This search looks for a net spin moment per atom of 1.801 μB, within 0.070 μB, among 13 films that contain iron, calculating one candidate at a time with r2SCAN in the unnamed code. All calculations use structures previously relaxed with PBE. Earlier calculations give the density of states near the Fermi level of each candidate:

```
candidate      crystal structure                    film  DOS within 0.2 eV of the Fermi level (states/eV per atom)
Fe3Si(110)                 Fm-3m                   7.9 Å                                                       0.69
FeNi(100)                   C2/m                  12.4 Å                                                       0.84
MnFe2Co(010)                Imm2                   8.1 Å                                                       0.80
FeSb2(001)                     –  8 Å, Fe at the surface                                                       0.46
Fe7Os2C3(100)                  –  8 Å, Os at the surface                                                       0.69
MnFeCo5(100)                   –  8 Å, Mn at the surface                                                       0.67
FeMoAs2(100)              Pmn2_1                  10.0 Å                                                       0.53
Fe7Co2C3(100)                  –  8 Å, Co at the surface                                                       0.59
Fe3Co2B5(010)                  –  7 Å, Co at the surface                                                       0.48
MnFeB8(110)                 P2/m                   7.5 Å                                                       0.22
FeCoPd2(110)                Pmmm                   6.6 Å                                                       0.64
FeCo(100)                   Cmmm                   8.5 Å                                                       0.51
Fe3Co(010)                     –  8 Å, Co at the surface                                                       0.67
```

Among films that contain iron, earlier results link a higher density of states near the Fermi level to a larger net spin moment per atom in most cases. The search uses this. The first candidate is Fe3Co2B5(010), with a net spin moment per atom of 0.764 μB. The value falls short of the target, which points to a higher density of states near the Fermi level. Fe3Si(110), with 0.69 states/eV per atom, gives 1.811 μB. With this result, the crystal sought is found after two runs.